Tuning the Fermi velocity of WSiGe (I4mm) through the biaxial strain in the (001) plane

Calculations with PBE in GPAW 26.7.0 are used to find the biaxial strain in the (001) plane at which WSiGe (I4mm) has a Fermi velocity of 4.69 ×10⁵ m/s, to within 0.01 ×10⁵ m/s. At settings other than 0, +0.5, +1 and +1.5 %, no runs could be done.

A first run at 0 % results in 4.72 ×10⁵ m/s. With the first run at the limit of the range and its value too high, only the settings on the far side were left to try. +0.5 % came next and gave 4.69 ×10⁵ m/s. This is within the tolerance, so the search ended after two runs.